The aim is to identify, among 13 crystals that contain tantalum, one with a maximum zone-centre phonon frequency without LO shift of 142.66 cm⁻¹ within 20.00 cm⁻¹, and to this end the candidates are calculated one at a time with PET-OMAD-S in UPET. Each candidate's mean atomic mass is available beforehand and is given in the following table.

```
candidate    structure  mean atomic mass (u)
HfTaCu2          P-6m2                121.63
TiTa2Al8Mo        Imm2                 60.13
TaNbWP3             Cm                 91.77
Ta2WN3           P-62m                 97.96
Li2TaNbO6          R-3                 38.37
ZrTa              Cmmm                136.09
TaVN2             Pmm2                 64.98
TaNbGe            P3m1                115.50
TaNb3Bi2As2         Cm                128.43
HfTa3Si4          Pmmm                104.21
TiTaN2             P-6                 64.21
ZrHf2TaSi4        Pmmm                 92.69
Ta3VC4          P2_1/m                 80.23
```

Among crystals that contain tantalum, a higher mean atomic mass has mostly gone together with a lower maximum zone-centre phonon frequency without LO shift in earlier results, which provides a guide for the search. The search opens with Ta3VC4, for which the maximum zone-centre phonon frequency without LO shift comes to 728.54 cm⁻¹. Since this is too high, a crystal with a higher mean atomic mass is taken next: ZrTa, with a mean atomic mass of 136.09 u, which gives 132.09 cm⁻¹. This crystal thus meets the target of 142.66 cm⁻¹, which concludes the search.